### MnCoNi6 (P4/mmm): the biaxial strain in the (001) plane for a given density

The question is which biaxial strain in the (001) plane brings the density of MnCoNi6 (P4/mmm) to 8.80 g/cm³ within 0.01 g/cm³. It is answered by runs with MEAM in LAMMPS. The available settings are limited to -1.6, -0.8, 0, +0.8 and +1.6 %.

At 0 %, the first calculation gives 8.69 g/cm³. So far the value is too low. It is known that stretching a crystal usually lowers its density. This points to -0.8 % as the next setting. The result is 8.74 g/cm³. By a straight line through the last two results, the target lies at about -1.76 %. The nearest setting available is -1.6 %. There the result is 8.80 g/cm³. This meets the target of 8.80 g/cm³. The search took three runs.